Tuning the density of K3Ta3B2O12 (P-62m) by share of K replaced by Rb

For K3Ta3B2O12 (P-62m), the density should reach 5.43 g/cm³, give or take 0.04 g/cm³. The setting varied is the share of K replaced by Rb, and each run uses SevenNet-l3i5+D3(BJ) in SevenNet. Runs are available only at the following settings: 0, 33.3, 66.7 and 100 %.

The first run, at 100 %, gives 6.19 g/cm³. Since the first value, taken at one end of the available settings, was too high, the remaining candidates all lie on a single side. Next comes 33.3 %, and it gives 5.70 g/cm³.

The last step went the right way but not far enough, so the next run goes further, to 0 %. It gives 5.45 g/cm³. This result is close enough to the target of 5.43 g/cm³, and the search stops after three runs.

The table below lists all of these runs in the order in which they were made.

| share replaced (%) | density (g/cm³) |
|---|---|
| 100 | 6.19 |
| 33.3 | 5.70 |
| 0 | 5.45 |